Bulk modulus among crystals that contain fluorine

Among 13 crystals that contain fluorine, one is sought whose bulk modulus equals 33.3 GPa, to within 3.0 GPa. Candidates are calculated one after another with SevenNet-l3i5+D3(BJ), using SevenNet 0.13.0. Earlier calculations provide the volume per atom of each candidate, as listed in the following table.

```
candidate       structure  volume per atom (Å³)
BaSrCl2F2            Imma                21.750
YTaBr7F                P1                31.476
Li3AgF4              R-3m                 9.592
RbY2AgF8           P2_1/m                16.119
MgZn3F8              Immm                11.761
HfTiF8                 P2                14.598
Mg3ZnF8              Immm                11.288
YAgF4                R-3m                15.145
Ba2SrPbI2Cl2F4         Pm                25.183
LiCd5O3F5             R3m                15.317
BaHgAsF            P4/nmm                22.977
GdScF6              P-3m1                13.878
LaScF6              P-3m1                14.819
```

Earlier results for crystals that contain fluorine show that those with a larger volume per atom mostly have a lower bulk modulus, and this tendency guides the choice of candidates.

The first calculation concerns GdScF6 and yields a bulk modulus of 94.2 GPa. Because this value is above the target, the next calculation concerns Ba2SrPbI2Cl2F4, whose volume per atom is larger, at 25.183 Å³. It returns 33.7 GPa. The result matches the target of 33.3 GPa, so this crystal is the one sought, found after two runs.